Calculations with Stillinger-Weber in LAMMPS 22 Jul 2025 are used to find the strain along the line at right angles to a shortest lattice vector under uniaxial stress at which W3MoS8 (single layer) has a mean nearest-neighbour distance of 2.370 Å, to within 0.001 Å. No settings other than -2, -1, 0, +1 and +2 % were considered in the runs.

Starting at 0 %, a value of 2.386 Å is obtained.

So far the value is too high. -2 % is tried next, since stretching a crystal usually moves its atoms apart. It gives 2.370 Å. This is within the tolerance, and the search is ended.